Goal: among 10 crystals that contain indium, one with a band gap of 1.8 eV, within 0.1 eV. Candidates run one by one with r2SCAN in GPAW. The input structures are PBEsol relaxed structures. Candidates and their known mean atomic mass:

```
candidate          mean atomic mass (u)
In2CS (R3m)                       68.43
Ga2InP3 (Imm2)                    57.86
InN (zinc blende)                 64.41
AlInO3 (Cm)                       37.96
LaInPt4 (F-43m)                  172.34
Ga3InAs2P2 (Cm)                   66.97
In2Ag3Au (P-6m2)                 125.04
YScGaInN4 (P2/m)                  46.80
AlIn3N4 (P-43m)                   53.43
Ga3InO6 (R3)                      42.00
```

In earlier results for crystals that contain indium, the band gap is mostly smaller when the mean atomic mass is higher. This is used to pick candidates.

1. Run 1 is AlInO3, with band gap at 2.7 eV.
2. To bring the result down, Ga3InAs2P2 was tried, having a higher mean atomic mass of 66.97 u. It gives 1.3 eV.
3. The last two results, joined by a straight line, reach the target at a mean atomic mass of approximately 56.61 u. The next candidate is therefore Ga2InP3 (57.86 u), giving 1.8 eV.

This is the crystal sought, found after three runs.